Runs with PBEsol in Quantum ESPRESSO determine at which pressure the volume per atom of SiO2 (P3_221) comes to 10.44 Å³, within 0.20 Å³. Results can be obtained for 0, 4, 8 and 16 GPa, but not for intermediate or other settings.

Starting at 16 GPa, the result is 9.89 Å³. As the value is too low and pressure lowers the volume per atom, the next run uses 4 GPa. The result is 11.59 Å³. Since the target falls between the runs at 4 GPa and 16 GPa, the next run is at 8 GPa, giving 10.87 Å³. None of the available settings meets the target. The results for 8 GPa and 16 GPa, which are neighbours, enclose 10.44 Å³ but both lie outside the tolerance. Of the two, 8 GPa is closer, with 10.87 Å³. Linear interpolation gives an estimate of about 11.5 GPa.